**The ionisation energy of films with (11-20) faces and the search for a match**

Among 13 films with (11-20) faces, we look for one with an ionisation energy of 4.76 eV, within 0.10 eV. The ionisation energy is calculated for one candidate at a time with r2SCAN in VASP 6.6.1. Previous calculations have established the band gap of every candidate. These values are collected in the following table.

| candidate | crystal structure | film | band gap (eV) |
|---|---|---|---|
| Li5NCl2(11-20) | R-3m | 7.2 Å | 2.066 |
| Sc3AlN4(11-20) | R-3m | 4.6 Å | 0.282 |
| La2SO2(11-20) | P-3m1 | 4.0 Å | 3.243 |
| ZnBeCdSe3(11-20) | P3m1 | 4.0 Å | 2.959 |
| Zn2SeS(11-20) | P3m1 | 7.8 Å | 2.918 |
| Ca2TeSe(11-20) | R3m | 9.5 Å | 2.911 |
| ScAlO3(11-20) | R-3 | 7.5 Å | 3.908 |
| Si3Ge4C(11-20) | P3m1 | 3.7 Å | 0.850 |
| Ga2BSbAs2(11-20) | P3m1 | 5.8 Å | 0.251 |
| ZnAlAsSe(11-20) | R3m | 6.0 Å | 1.355 |
| AlInBiAs(11-20) | R3m | 20.1 Å | 0.413 |
| B2PN(11-20) | R3m | 7.2 Å | 0.532 |
| RbSrCO3F(11-20) | P-6m2 | 5.3 Å | 4.231 |

Earlier results for films with (11-20) faces show that those with a larger band gap mostly have a higher ionisation energy as well. This trend guides the choice among the candidates.

The calculation for RbSrCO3F(11-20), the first candidate, gives 5.39 eV. Too high, so we move to a smaller band gap. The choice is La2SO2(11-20), whose band gap is 3.243 eV, and its result is 4.76 eV. With this, the target of 4.76 eV is met within the tolerance, and the search among the crystals is over.